**Search over biaxial strain in the (0001) plane for a target density in Co (hcp)**

At which biaxial strain in the (0001) plane does the density of Co (hcp) reach 9.40 g/cm³, within 0.03 g/cm³? Calculations with PBE in SIESTA 5.4.2 answer this. Sampling is restricted to -4.5, -3, -1.5 and 0 %, with nothing in between.

A first calculation at 0 % returns 9.00 g/cm³. It is known that stretching a crystal usually lowers its density. With the current value too low, that points to −3 %, and the run there gives 9.40 g/cm³. The target of 9.40 g/cm³ is met within the tolerance, and the search is complete after two runs.